We have 10 crystals of three elements and want one with a mean nearest-neighbour distance of 2.213 Å, give or take 0.050 Å. The mean nearest-neighbour distance is calculated with PBEsol, using Quantum ESPRESSO 7.5, for one crystal at a time.

The mean atomic mass of all candidates is known beforehand and is given in the table.

```
candidate  structure  mean atomic mass (u)
In5BiSb4         R3m                   127
NaBH4           Cmcm                     6
Ge3Se5O           P1                    70
LiNi2P2       I4/mmm                    37
Li2PbO3         C2/c                    45
AlB4N5           R3m                    14
TiAgIr2       P4/mmm                   135
TiCoGe         P-62m                    60
ZrTa2C3       I4/mmm                    82
MoSiC2           R3m                    37
```

Among crystals of three elements, a higher mean atomic mass has mostly gone with a larger mean nearest-neighbour distance in earlier results. This tells us where to look first. For AlB4N5, our first candidate, the calculation gives 1.569 Å. To bring the result up, we pick a crystal with a higher mean atomic mass, namely Ge3Se5O at 70 u. The calculation gives 2.191 Å. So this crystal fits the target within the tolerance, and we stop here.